Looking through crystals that contain molybdenum for a set formation energy

Which of 11 crystals that contain molybdenum has a formation energy of -1.13 eV/atom, within 0.04 eV/atom? The formation energy is calculated with PET-MAD-S 1.6 in UPET, one candidate at a time.

Earlier calculations already give the mean nearest-neighbour distance of each candidate. The table below lists them.

```
candidate  structure  mean nearest-neighbour distance (Å)
La2VMoN4       P-6m2                                 2.25
TaWMoSi6        Fmm2                                 2.60
W7Mo           P-4m2                                 2.60
Ru9Mo          P-6m2                                 2.65
WMo             C2/m                                 2.74
TiNb2MoN4      P-6m2                                 2.16
TiMoSe4         Imma                                 2.55
MoSiGe          I4mm                                 2.60
TaNbMo2         P2/m                                 2.78
HfTaMo4         Cmmm                                 2.75
Nb2W3Mo         P3m1                                 2.77
```

The choice of candidates draws on a trend seen in crystals that contain molybdenum. There, a larger mean nearest-neighbour distance mostly goes with a higher formation energy.

The first calculation is for WMo. It yields 0.00 eV/atom.

That is too high, so the next candidate should have a smaller mean nearest-neighbour distance. The choice is La2VMoN4, whose mean nearest-neighbour distance is 2.25 Å. It gives -0.96 eV/atom.

A linear estimate from the last two results points to a mean nearest-neighbour distance near 2.16 Å. The closest remaining candidate is TiNb2MoN4, with 2.16 Å. Its result is -1.15 eV/atom.

With -1.15 eV/atom, TiNb2MoN4 is the crystal we were looking for. It took three runs to find it.